The task is to find the pressure at which the Fermi velocity of Ge2PbC (P3m1) reaches 7.20 ×10⁵ m/s, within 0.03 ×10⁵ m/s. This is answered by calculations with LDA in GPAW 26.7.0. Runs are possible at 0, 2, 4 and 6 GPa, and at no intermediate or other setting.

The first run, at 2 GPa, gives 7.42 ×10⁵ m/s. This value is too high. Since a single run does not show in which direction to move, a second run is made at 0 GPa. It gives 7.22 ×10⁵ m/s. This result is acceptable within the tolerance, which ends the search.